## Tuning the density of Al3GaO6 (Pm) by biaxial strain in the (001) plane

At which biaxial strain in the (001) plane does the density of Al3GaO6 (Pm) come to 4.228 g/cm³, to within 0.007 g/cm³? This question is addressed through PET-OMAD-S calculations carried out in UPET. The runs are restricted to 0, +0.8, +1.6 and +2.4 %, and no other settings are available.

The initial run was made at 0 % and produced 4.323 g/cm³. Because stretching a crystal usually lowers its density, a value that is too high indicates which side of the range to pursue. The run at +0.8 % was chosen on that basis and yields 4.274 g/cm³. A linear estimate from the last two results places the target at about +1.55 %. The run was made at +1.6 %, the closest setting available, and yielded 4.226 g/cm³. This value agrees with the target of 4.228 g/cm³ within the tolerance, and the search ends here.